The target here is a static permittivity of 11.40 for Li5SbO5 (C2/m), accepted within 0.10. Runs at different values of the strain along [001] under uniaxial stress are calculated with PBEsol in VASP 6.6.1 until one meets it. Runs are available only at the following settings: -3, -1.5, 0, +1.5 and +3 %.

The first run, at +1.5 %, gives 12.21. This is above the target, and a single run does not show which way to move, so a second run is made at -1.5 %. It gives 11.04. A straight line through the last two runs reaches the target at about -0.6 %. The nearest available setting is 0 %, which gives 11.41. This value matches 11.40 within the tolerance, which ends the search.